Calculations with PBE in VASP were used to find the biaxial strain in the (001) plane that brings the volume per atom of GaP (zinc blende) to 20.613 Å³ within 0.040 Å³. Within this data set, the setting takes the values -3, -2, -1 and 0 % only.

A first run was made at -3 %. It gives 20.095 Å³. The value obtained so far is too low, and stretching a crystal usually gives it more volume. The search therefore moved to -1 %, where the result is 20.594 Å³. This meets the target: -1 %, with 20.594 Å³, after two runs.